The task is to find, among 13 films with (010) faces, a crystal with a net spin moment per atom of 0.34 μB, to within 0.04 μB. Each candidate is calculated separately with PBEsol in SIESTA.

Known values of the density of states near the Fermi level from earlier calculations are given for all candidates in the table below.

```
candidate       crystal structure                     film  DOS within 0.2 eV of the Fermi level (states/eV per atom)
NaCoO2(010)                  Pmmn                    6.5 Å                                                      0.659
Ni3Pd(010)                 P2_1/m                    5.4 Å                                                      1.648
Mn2GaB(010)                Pmn2_1                   12.9 Å                                                      0.611
Ni2Pt(010)                 P2_1/m                    4.0 Å                                                      1.889
CrPbO4(010)                  Cmmm                    6.7 Å                                                      0.407
TaVO4(010)                   Cmmm                   13.3 Å                                                      0.530
FeCo(010)                       –  10 Å, Fe at the surface                                                      0.899
HfVO4(010)                   Cmmm                   13.2 Å                                                      0.492
FeNiF4(010)                  Cmmm                   13.4 Å                                                      0.825
MnW(010)                     Cmmm                    6.4 Å                                                      1.120
ZrVSe4(010)                    Pc                    6.3 Å                                                      0.519
Fe3Co5W2(010)                   –   10 Å, W at the surface                                                      1.268
VMo2Si5Ge(010)                 Cm                    6.8 Å                                                      0.700
```

For films with (010) faces, earlier results link a higher density of states near the Fermi level to a larger net spin moment per atom in most cases. The choice of candidates follows this rule.

First we calculate FeNiF4(010): the net spin moment per atom is 1.00 μB. This is too high, so the next candidate has a lower density of states near the Fermi level: HfVO4(010), with 0.492 states/eV per atom. It gives 0.17 μB. Drawing a straight line through the last two results gives a density of states near the Fermi level of about 0.560 states/eV per atom for the target. Next, then, is TaVO4(010) (0.530 states/eV per atom), with 0.33 μB. This crystal meets the target of 0.34 μB, and the search stops here.